This search looks for the biaxial strain in the (001) plane that brings the strain normal to the plane of LiMg2Pt (Heusler) to 0.675 %, to within 0.100 %, using PBEsol calculations in GPAW 26.7.0. Runs are available only at the following settings: -1, -0.5, +0.5 and +1 %.

The first run, at +0.5 %, gives -0.672 %.

It is known that a crystal that is stretched in a plane usually gets thinner across it. As the value so far is too low, -0.5 % is the appropriate next setting. It yields 0.697 %.

This value is close enough to the target, and the search stops here.